It was to be determined which of 8 crystals that contain selenium has a minimum direct gap of 1.41 eV within 0.05 eV. Candidates were calculated one after the other using VASP at the LDA level. All structures had been relaxed previously, using HSE06+D3.

The table below gives the previously known mean atomic mass of each candidate.

```json
[
  {"candidate": "H2SeC4N", "structure": "P2_1/c", "mean atomic mass (u)": 17.9},
  {"candidate": "H6SeC8", "structure": "P2_1", "mean atomic mass (u)": 12.1},
  {"candidate": "PH2SeC8F3", "structure": "P-1", "mean atomic mass (u)": 17.7},
  {"candidate": "H4SeCN2", "structure": "P-42_1m", "mean atomic mass (u)": 15.4},
  {"candidate": "Se2C", "structure": "Pnma", "mean atomic mass (u)": 56.7},
  {"candidate": "BiSe2", "structure": "C2/m", "mean atomic mass (u)": 122.3},
  {"candidate": "Al2Se5", "structure": "C2/m", "mean atomic mass (u)": 64.1},
  {"candidate": "H4SeC7", "structure": "Pbca", "mean atomic mass (u)": 13.9}
]
```

Since, for crystals that contain selenium, a higher mean atomic mass has mostly been accompanied by a smaller minimum direct gap in earlier results, candidates are chosen with this in view. A first calculation for BiSe2 gave 0.66 eV. The value falls short of the target. Accordingly, Al2Se5, whose mean atomic mass is lower at 64.1 u, was calculated next and yielded 1.42 eV. The target of 1.41 eV is thus met within the tolerance, and the search is concluded after two runs.